Search among 14 crystals that contain fluorine for a band gap of 2.675 eV, within 0.200 eV. Method: HSE06@PBE in GPAW, one candidate per run. All crystal structures come from a prior relaxation with r2SCAN.

Candidates and their known mean atomic mass:

<table>
<tr><th>candidate</th><th>mean atomic mass (u)</th></tr>
<tr><td>CsTlF3 (Fm-3m)</td><td>78.9</td></tr>
<tr><td>CaZn3F8 (Pm-3m)</td><td>32.4</td></tr>
<tr><td>Cs3Cd2PbF9 (P-3m1)</td><td>66.8</td></tr>
<tr><td>KZnF3 (cubic perovskite)</td><td>32.3</td></tr>
<tr><td>LaTeF (P6_3mc)</td><td>95.2</td></tr>
<tr><td>BaAlBO3F2 (P-62c)</td><td>32.6</td></tr>
<tr><td>BiOF (Pbcm)</td><td>81.3</td></tr>
<tr><td>BaClF (P4/nmm)</td><td>63.9</td></tr>
<tr><td>Sr4Cl5F3 (P-43m)</td><td>48.7</td></tr>
<tr><td>CsKAl2F8 (P-4m2)</td><td>31.5</td></tr>
<tr><td>CaZnF4 (P4/mmm)</td><td>30.2</td></tr>
<tr><td>BiCl2F (P4/mmm)</td><td>74.7</td></tr>
<tr><td>K2SnPbF6 (P4/mmm)</td><td>51.8</td></tr>
<tr><td>RbCdCO3F (P-6m2)</td><td>39.6</td></tr>
</table>

Earlier results for crystals that contain fluorine show that those with a higher mean atomic mass mostly have a smaller band gap. This guides the choice of candidates. The search begins with KZnF3, which gives 6.362 eV. Above target. Cs3Cd2PbF9, whose mean atomic mass is higher at 66.8 u, gives 4.695 eV. A candidate with a higher mean atomic mass should bring the value down. The next one is LaTeF, whose mean atomic mass is 95.2 u, and it gives 2.588 eV. This is the crystal that was sought. The search ends.